## Which biaxial strain in the (001) plane gives ZrHfMo2Si2 (Pmc2_1) the wanted mean nearest-neighbour distance

Finding the biaxial strain in the (001) plane at which the mean nearest-neighbour distance of ZrHfMo2Si2 (Pmc2_1) is 2.582 Å, within 0.002 Å, took several PET-OMat-S calculations in UPET 0.3.1, which I describe below. Bear in mind that the calculations can be set up at -1.6, -0.8, 0, +0.8 and +1.6 % and at no other settings.

To begin with I tried 0 %, which gave 2.598 Å. The value so far was too high, and since stretching a crystal usually moves its atoms apart, the next setting had to lie on the side that corrects this. I chose −0.8 %, which gave 2.589 Å. A straight line through the last two runs reaches the target at about −1.42 %, and the nearest setting available is −1.6 %, which gave 2.581 Å. Since this lies within the tolerance, the search was complete after three runs.

Below is the full list of those runs, kept in the order in which they were made.

\begin{tabular}{lr}
\hline
strain (\%) & mean nearest-neighbour distance (Å) \\
\hline
0 & 2.598 \\
-0.8 & 2.589 \\
-1.6 & 2.581 \\
\hline
\end{tabular}